I want to find the pressure at which NaBi (P4/mmm) has a lattice parameter c of 4.8312 Å, within 0.0050 Å. For this I use PBE in SIESTA. I can only run the calculation at 0, 0.5, 1 and 1.5 GPa, so I will restrict the search to these settings.

To start, I take 0 GPa and get 4.8608 Å. So far the result is too high, and I know that pressure usually shortens the lattice parameters. That points me to 1 GPa. It gives 4.7931 Å.

From a straight line through the two latest points I estimate about 0.44 GPa. So I run at 0.5 GPa, the nearest setting available, and find 4.8284 Å. That is within the tolerance, so I stop here.